Screening of films with (110) faces for a target ionisation energy

To identify which of 11 films with (110) faces reaches an ionisation energy of 4.86 eV within 0.10 eV, the ionisation energy is calculated candidate by candidate with AM05 as implemented in SIESTA. The calculations were carried out on structures that had already been relaxed with PBEsol.

Values of the band gap are available from earlier calculations for all candidates and are collected in the table below.

| candidate | crystal structure | film | band gap (eV) |
|---|---|---|---|
| Lu2Si2O7(110) | C2/m | 15.9 Å | 4.254 |
| LiAlH4(110) | P-43m | 14.2 Å | 3.377 |
| YScN2(110) | P4/mmm | 4.7 Å | 0.235 |
| Pb3Te2Se(110) | I4/mmm | 6.3 Å | 1.042 |
| SiC(110) | zinc blende | 10.8 Å, H-capped | 1.680 |
| Sn2SeS(110) | – | 8 Å, S at the surface | 0.717 |
| GeO2(110) | rutile | 6.3 Å | 1.790 |
| SnSe(110) | – | 8 Å, Se at the surface | 0.700 |
| NaC(110) | I4_1/acd | 7.1 Å | 3.488 |
| SiGe(110) | zinc blende | 5.9 Å, H-capped | 1.591 |
| ScN(110) | rock salt | 6.3 Å | 0.840 |

Earlier results indicate that, within films with (110) faces, the ionisation energy mostly rises with the band gap: those with a larger band gap have a higher ionisation energy. The search was directed on this basis.

1. The first crystal examined is SiGe(110), and its ionisation energy is 4.58 eV.
2. The value is too low, and GeO2(110), having a larger band gap of 1.790 eV, is therefore examined. It gives 7.88 eV.
3. The value is too high, and SiC(110), having a smaller band gap of 1.680 eV, is therefore examined. It gives 4.97 eV.

No further crystal was identified. From the results obtained so far and the rule used to guide the search, the desired crystal is expected to have a band gap between 1.591 eV and 1.680 eV, yet none of the remaining candidates falls in this interval. The closest value was found for SiC(110), at 4.97 eV.